Among 11 crystals of space group P6_3/mmc, I looked for one with a minimum direct gap of 4.58 eV to within 0.10 eV, running GLLB-SC in GPAW 26.7.0 on one candidate after the other. These runs start from structures that had already been relaxed with rev-vdW-DF2. The following list gives the mean atomic mass of each candidate, known in advance.

| candidate | mean atomic mass (u) |
|---|---|
| AlN | 20 |
| MoS2 | 53 |
| MoTe2 | 117 |
| WO2 | 72 |
| WSe2 | 114 |
| GaN | 42 |
| GeC | 42 |
| WS2 | 83 |
| MoSe2 | 85 |
| BN | 12 |
| SiC | 20 |

Among crystals of space group P6_3/mmc, a higher mean atomic mass has mostly gone with a smaller minimum direct gap in earlier results, so the next candidate is chosen accordingly.

The search begins with GeC, which gives 1.64 eV. To bring the value up, the next candidate has a lower mean atomic mass: BN (12 u). The result is 6.38 eV. To bring the value down, the next candidate has a higher mean atomic mass: AlN (20 u). The result is 4.57 eV. That result is within the tolerance of the target, so this is the crystal the search was after.